Selecting from crystals of space group P4/nbm by formation energy

The aim was to find, among 12 crystals of space group P4/nbm, a crystal with a formation energy of -1.10 eV/atom within 0.10 eV/atom. Calculations used PBEsol in VASP 6.6.1, one candidate after another. Below, the candidates are listed with their known mean atomic mass.

| candidate | mean atomic mass (u) |
|---|---|
| PtBi4 | 206 |
| HfSiO4 | 45 |
| SrCaRu2O6 | 43 |
| SrAlGaSe4 | 71 |
| ZrGeO4 | 38 |
| VSbO4 | 39 |
| BiVO4 | 54 |
| Na2SrV4O12 | 28 |
| AuBi4 | 207 |
| ZrSiO4 | 31 |
| HfGeO4 | 53 |
| PtGe4 | 97 |

Earlier results for crystals of space group P4/nbm show that those with a higher mean atomic mass mostly have a higher formation energy. We used this to guide the choice. We began with Na2SrV4O12, which gives -2.52 eV/atom. The value is too low. The next candidate, PtGe4, has a higher mean atomic mass of 97 u and gives -0.15 eV/atom. A straight line through the last two results puts the target at a mean atomic mass of about 69 u. Of the remaining candidates, SrAlGaSe4 comes nearest (71 u). It gives -1.14 eV/atom. It is therefore the crystal we were looking for. The search took three runs.